Adjusting share of In replaced by Al to reach a target formation energy in In2AsP (Pm)

For In2AsP (Pm), the share of In replaced by Al is varied until the formation energy comes to -0.20 eV/atom within 0.01 eV/atom, with each run calculated by PET-OMAD-S in UPET. The available settings are 0, 16.7, 50, 83.3 and 100 %, and runs at settings in between are not possible.

A first run at 100 % comes out at -0.49 eV/atom. Too low at the extreme setting means the remaining settings are all on one side. The next run uses 83.3 % and returns -0.43 eV/atom.

Using a straight line through the two latest results gives about 19 %, and the run at 16.7 %, the nearest setting, gives -0.24 eV/atom. The linear estimate through the last two points is about 3 %. At 0 %, the nearest setting available, the result is -0.20 eV/atom. That is close enough to -0.20 eV/atom, and the search stops after four runs.